## Search for a given elastic constant C12 among crystals that contain aluminium

Among 10 crystals that contain aluminium, the one sought has an elastic constant C12 of 46 GPa, allowing 4 GPa. Its elastic constant C12 is obtained candidate by candidate with PBEsol in VASP.

Each candidate's formation energy, taken from earlier calculations, is shown in the following table.

| candidate | structure | formation energy (eV/atom) |
|---|---|---|
| AlGa3SbAs3 | P3m1 | -0.23 |
| Ga3AlN4 | P-43m | -0.84 |
| Al5BSb6 | P3m1 | 0.08 |
| AlGa4N5 | I-4 | -0.80 |
| Nb2Al3Pt | P6_3/mmc | -0.69 |
| NbAl2Ru | I-4m2 | -0.35 |
| Al3B2As3P2 | R3m | -0.13 |
| Al2CO | R3m | -1.10 |
| Al4GaSb3P2 | R3m | -0.22 |
| AlFe3Si | Pm-3m | 0.47 |

Earlier results for crystals that contain aluminium show that those with a higher formation energy mostly have a lower elastic constant C12. This guides the choice among the candidates. Starting with Nb2Al3Pt gives 85 GPa. Too high a value calls for a higher formation energy. The candidate NbAl2Ru, with -0.35 eV/atom, is calculated next and gives 154 GPa. With NbAl2Ru, the result moves the wrong way, which shows that formation energy alone does not decide the outcome. With the result too high, AlFe3Si is chosen for its higher formation energy of 0.47 eV/atom. It returns 15 GPa. With the result too low, Al3B2As3P2 is chosen for its lower formation energy of -0.13 eV/atom. It returns 49 GPa. The search ends here, since this crystal meets the target of 46 GPa.